The task for Sn3Se4S2 (C2/m) is to find the biaxial strain in the (100) plane that brings its band gap to 0.635 eV, within 0.005 eV, using PBE+D3(BJ) calculations in GPAW. Of all possible settings, only 0, +0.5, +1 and +1.5 % can be used in a run.

The search starts at +1 %, which gives 0.562 eV.

The value lies below the target. Since one run cannot tell which direction helps, a second is made at 0 %, with 0.637 eV.

This meets the tolerance. Search finished.

An exact 0.635 eV would lie at roughly +0.027 %, by interpolation between the runs.